Target: a defect formation energy of 0.77 eV ± 0.10 eV, sought among 11 lead vacancies. Each candidate is a separate PBE calculation in GPAW.

Previous calculations supply the outward shift of the neighbours of each candidate, shown in the table that follows.

\begin{tabular}{lrrr}
\hline
candidate & crystal structure & defect & mean outward shift of neighbours (Å) \\
\hline
GePb3C2 & P3m1 & Pb vacancy (next to 3 C), cell of 23 atoms & 0.115 \\
Ti2SnPb3O9 & Pm & Pb vacancy (site 3 of 3), cell of 29 atoms & 0.215 \\
BaPbSeS & R3m & Pb vacancy, cell of 27 atoms & 0.225 \\
Si3GePb3C5 & P3m1 & Pb vacancy (site 1 of 3), cell of 35 atoms & 0.039 \\
Si2Pb3C3 & – & Pb vacancy (next to 3 C), sheet, cell of 31 atoms & -0.048 \\
Si2Ge4SnPb & I-4 & Pb vacancy, cell of 31 atoms & -0.166 \\
SiGe2Pb3 & P3m1 & Pb vacancy (next to 4 Ge), cell of 23 atoms & -0.905 \\
Ge7Pb & P3m1 & Pb vacancy, cell of 31 atoms & -0.656 \\
Pb3Te2Se & P-3m1 & Pb vacancy (next to 3 Se and 3 Te), cell of 23 atoms & 0.053 \\
Sn2Pb3SeS4 & Cm & Pb vacancy (site 3 of 3), cell of 29 atoms & 0.166 \\
SnPbTeSe & R3m & Pb vacancy, cell of 27 atoms & 0.107 \\
\hline
\end{tabular}

Earlier results for lead vacancies show that those with a larger outward shift of the neighbours mostly have a higher defect formation energy, and this guided the choice of candidates.

1. The search begins with the Pb vacancy in Ti2SnPb3O9, whose defect formation energy comes out at 3.68 eV.
2. The value is above the target, so the Pb vacancy in Ge7Pb is chosen for its smaller outward shift of the neighbours of -0.656 Å. Its result is 1.42 eV.
3. With the result too high, the next choice is the Pb vacancy in SiGe2Pb3, which has a smaller outward shift of the neighbours (-0.905 Å). The calculation gives 0.71 eV.

This crystal is therefore the one sought, and the search ends here.